Screening crystals with the fluorite structure by lattice parameter a

Calculations with PBE in VASP 6.6.1 search 9 crystals with the fluorite structure for a lattice parameter a of 6.62 Å, within 0.07 Å, one candidate at a time. The known mean atomic mass of the candidates is collected in the following table.

```
candidate  mean atomic mass (u)
GeSe2                        77
WBi2                        201
CsIn2                       121
ReF2                         75
SbSe2                        93
TiO2                         27
WSb2                        142
SnO2                         50
CoSi2                        38
```

The choice follows a trend from earlier results for crystals with the fluorite structure: those with a higher mean atomic mass mostly have a larger lattice parameter a. We begin with CoSi2 and obtain 5.36 Å. Too low, so we pick a crystal with a higher mean atomic mass. The choice is SbSe2, at 93 u, which gives 6.90 Å. From the last two results, a linear estimate places the target at a mean atomic mass of about 83 u. We choose GeSe2, whose mean atomic mass of 77 u is nearest, and obtain 6.64 Å. This crystal fits the target of 6.62 Å, and the search concludes after three runs in total.